## Screening of crystals of space group P-31m by density

Search over 10 crystals of space group P-31m. Target density: 7.002 g/cm³ within 0.300 g/cm³. Each candidate is a separate PBEsol calculation in VASP 6.6.1.

The mean atomic mass is already known for every candidate:

\begin{tabular}{lr}
\hline
candidate & mean atomic mass (u) \\
\hline
SrBi2Se6 & 109 \\
Zr4Al2CN & 56 \\
CrAs2O6 & 33 \\
W2Ge & 147 \\
Fe2N & 42 \\
Li6Ta2NbO6 & 39 \\
Nb6CN2 & 66 \\
Nb2N & 67 \\
Ta6CN2 & 125 \\
V6CN2 & 38 \\
\hline
\end{tabular}

Known trend for crystals of space group P-31m: mean atomic mass and density mostly rise together. The choice of candidates follows this.

1. The search starts with CrAs2O6, which gives 5.413 g/cm³.
2. Too low. So the next pick has a higher mean atomic mass. Zr4Al2CN, with 56 u, gives 5.586 g/cm³.
3. The result is below the target. Nb2N has a higher mean atomic mass (67 u) and is tried next. It gives 8.397 g/cm³.
4. By a straight line through the last two points, the target lies at a mean atomic mass of about 62 u. The next pick is Nb6CN2 (66 u), which gives 8.252 g/cm³.

End of search. The mean atomic mass of the wanted crystal should be between 56 u and 66 u. That estimate rests on the results and on the search rule. No untried candidate falls in this range. The closest result came from Nb6CN2: 8.252 g/cm³. Total: four runs.